### The band gap of crystals that contain barium: a search for a target value

Out of 9 crystals that contain barium, we look for a crystal whose band gap comes to 2.45 eV, allowing 0.10 eV. Its band gap is computed candidate by candidate with LDA in VASP. The table below lists, for each candidate, the volume per atom obtained in earlier calculations.

\begin{tabular}{lrr}
\hline
candidate & structure & volume per atom (Å³) \\
\hline
BaS & rock salt & 31.3 \\
Ba2IrO6F & Fm-3m & 12.5 \\
BaSr & Cmmm & 50.9 \\
Ba3Lu & Cu3Au type & 43.6 \\
BaF2 & fluorite & 18.8 \\
BaTe & rock salt & 41.0 \\
BaTiO3 & cubic perovskite & 12.3 \\
BaSr & CsCl type & 51.9 \\
BaSr3 & Fm-3m & 49.7 \\
\hline
\end{tabular}

Earlier results for crystals that contain barium show that those with a larger volume per atom mostly have a smaller band gap. This trend guides the choice of which candidate to try next.

1. Taking BaSr (CsCl type) first, we obtain 0.00 eV.
2. That result is too low, so a crystal with a smaller volume per atom comes next: BaS, whose volume per atom is 31.3 Å³. It gives 1.89 eV.
3. Because the last value is too low, the next candidate should have a smaller volume per atom. BaF2, at 18.8 Å³, is chosen and yields 6.61 eV.

At this point the search comes to an end without finding the crystal it was after. Both the guiding rule and the earlier results indicate a volume per atom between 18.8 Å³ and 31.3 Å³, but among the candidates not yet tried there is none whose volume per atom lies between these bounds. The closest of the computed values was that of BaS, namely 1.89 eV.